## The biaxial strain in the (100) plane at which MoO3 (Pnma) reaches a target band gap

Calculations with HSE06 in VASP 6.6.1 were used to find the biaxial strain in the (100) plane at which MoO3 (Pnma) has a band gap of 3.330 eV, within 0.020 eV. The calculations used structures that had previously been relaxed with r2SCAN+rVV10. Runs can be performed at -0.8, 0, +0.8 and +1.6 %, and at no other setting.

The starting point was 0 %, which gave 3.213 eV. Since one run alone gives no direction and the value was too low, a second run followed at -0.8 %. It yielded 3.076 eV. From the last two runs, a linear estimate puts the target at about +0.68 %. The run at the nearest setting, +0.8 %, yielded 3.342 eV. This lies within the tolerance of the target value. No further runs are needed.